### Finding the biaxial strain in the (10-10) plane that gives BaTiO3 (R3m) a chosen density

Here the density of BaTiO3 (R3m) should come out at 5.927 g/cm³, within 0.009 g/cm³. The unknown is the biaxial strain in the (10-10) plane. We search for it with CHGNet 0.3.0+D3(BJ) runs in the chgnet package. The available settings are -1.6, -0.8, 0, +0.8 and +1.6 %. No others can be run.

We start at +1.6 %. The result is 5.779 g/cm³. The current value is too low. It is known that stretching a crystal usually lowers its density. This points towards 0 %, which gives 5.903 g/cm³. That step went the right way but not far enough. We go further, to -1.6 %. This gives 5.977 g/cm³. Fit a straight line to the last two points. It meets the target at about -0.52 %. So the next run is at -0.8 %, the nearest setting, and gives 5.925 g/cm³. The target is met, so the search finishes.